### Finding a crystal with a set density among crystals of two elements

Which of 10 crystals of two elements has a density of 2.9 g/cm³, within 0.4 g/cm³? The search answers this by calculating one candidate at a time with optB88-vdW in SIESTA. The table below lists the known mean atomic mass of each candidate.

| candidate | mean atomic mass (u) |
|---|---|
| GeTe (zinc blende) | 100.1 |
| ZnTe (R3m) | 96.5 |
| IrTe2 (C2/m) | 149.1 |
| TiZn3 (Cu3Au type) | 61.0 |
| GeTe (NiAs type) | 100.1 |
| TiPt (CsCl type) | 121.5 |
| IrO2 (fluorite) | 74.7 |
| CdCl2 (CdI2 type) | 61.1 |
| Si3Ge (Fmm2) | 39.2 |
| Rb2S (antifluorite) | 67.7 |

The choice of candidates is guided by earlier results. For crystals of two elements, those with a higher mean atomic mass mostly have a higher density.

A first calculation for ZnTe yields a density of 5.5 g/cm³.

The value is above the target. The next candidate should have a lower mean atomic mass. IrO2 has 74.7 u, and it gives 12.3 g/cm³.

Contrary to the rule of thumb, IrO2 moved the result away from the target. Other factors besides the mean atomic mass play a part. The search goes on from here. Since the value is above the target, the search moves to a lower mean atomic mass. Si3Ge, at 39.2 u, yields 2.8 g/cm³.

This is within the tolerance. This crystal is the one sought.